Aim: among 10 crystals that contain gallium, find one with a formation energy of -2.47 eV/atom, within 0.10 eV/atom. Candidates are calculated one by one with PBEsol in the unnamed code. The volume per atom of every candidate is known from earlier calculations and listed below.

```
candidate,structure,volume per atom (Å³)
GaCuO2,R3m,11.847
La2ScGaO6,P2_1/c,12.393
AlGaO3,R-3,9.124
Y3ScGa2N6,Cm,14.670
Ga2Ru,Fddd,13.862
LuGaO3,P6_3cm,11.765
LiTaGaP3,Ama2,15.908
AlGaCo2,P4/mmm,11.344
Ga7Sb4As3,Cm,25.918
Ga7InSb8,F-43m,29.337
```

For crystals that contain gallium, earlier results suggest that the formation energy is mostly higher where the volume per atom is larger, so the choice follows the volume per atom.

The first candidate, Y3ScGa2N6, gives -1.21 eV/atom.

The result is too high. Next comes AlGaO3, whose volume per atom is smaller (9.124 Å³). It gives -2.51 eV/atom.

This is the crystal that was wanted, and the search ends.